Determination of the share of Al replaced by In that yields a prescribed band gap in AlN (rock salt)

The share of Al replaced by In at which the band gap of AlN (rock salt) reaches 0.4 eV, within 0.1 eV, is sought here by calculations with PBEsol in GPAW 26.7.0. The settings considered here are restricted to 0, 25, 50, 75 and 100 %.

The search is begun at 0 %, where 4.5 eV is found. The first calculation used the setting at one end of the range and gave a value above the target. The search was accordingly restricted to the remaining side, where 50 % yielded 1.2 eV. Since the target was approached but not reached, the setting is moved further, to 75 %, resulting in 0.6 eV. Although the value moved toward the target, it did not reach it, and the search is continued at 100 %, which gives 0.0 eV. Between the neighbouring settings 75 % and 100 %, the computed values pass the target of 0.4 eV, but neither is within the tolerance. The smallest deviation is found for 75 %, at 0.6 eV. Interpolating linearly between the two gives an estimate of about 83 % for the target.

The following table gathers every run reported here, in order of execution.

| share replaced (%) | band gap (eV) |
|---|---|
| 0 | 4.5 |
| 50 | 1.2 |
| 75 | 0.6 |
| 100 | 0.0 |